For GeSnTeSe (Pmc2_1), the band gap depends on number of layers. The aim is a value of 1.04 eV, within 0.01 eV. The calculations are done with HSE06@PBE in GPAW 26.7.0. The structures came from an earlier relaxation. That relaxation used rev-vdW-DF2. The settings at which a calculation may be performed are restricted to 1, 2, 3 and 4 layers.

The first result is 1.16 eV. It comes from the run at 1 layer.

The first run used a setting at one end of the range. Its result was too high. Only settings on one side remain. The next run uses 2 layers. It gives 1.12 eV.

The last change helped but fell short. Continue in the same direction to 4 layers. There the value is 1.04 eV.

This result is within the tolerance. In total the search used three runs.

The next table gathers the runs. Each row is one run, in the order it was made.

| layers | band gap (eV) |
|---|---|
| 1 | 1.16 |
| 2 | 1.12 |
| 4 | 1.04 |